## Looking through crystals of space group R-3m for the right Debye temperature

Here the task was to find, among 10 crystals of space group R-3m, a crystal with a Debye temperature of 376.9 K (tolerance 10.0 K). We worked through them one by one with SevenNet-l3i5 calculations in SevenNet 0.13.0. Here is the mean nearest-neighbour distance for each candidate, as known from earlier calculations.

```
candidate	mean nearest-neighbour distance (Å)
Pd3Bi2O2	2.33
Mg3Zn4CdO8	2.16
Hf8C5	2.27
Ta2BP	2.35
Zr2CO	2.32
MnCdO2	2.29
Zr4HfO10	2.22
NbCrN2	2.09
LiPd	2.64
Mg4Zn3O7	2.14
```

We relied on a trend from earlier results for crystals of space group R-3m: a larger mean nearest-neighbour distance mostly came with a lower Debye temperature.

The first candidate was LiPd, and its Debye temperature came out as 287.8 K.

Since the result was below the target, we moved to a smaller mean nearest-neighbour distance and took Ta2BP (2.35 Å), which gave 333.9 K.

With the result below the target, we chose MnCdO2, which had a smaller mean nearest-neighbour distance at 2.29 Å, and got 373.8 K.

That result met the target, and we were done after three runs.